At what pressure does the density of AlGaIn2AsP3 (Pmm2) reach 4.27 g/cm³, within 0.01 g/cm³? This is determined by calculations with PBE in CP2K 2026.2. Only the settings 0, 1, 2 and 3 GPa are available for runs.

The search begins at 0 GPa, with a result of 4.21 g/cm³. The value obtained is too low. Physically, pressure raises the density. The search accordingly proceeds to 2 GPa, with a result of 4.33 g/cm³. By a linear estimate from the last two runs, the target lies near 1.0 GPa. The closest available setting, 1 GPa, gives 4.27 g/cm³. Since this is within the tolerance, the search is closed, having taken three runs in total.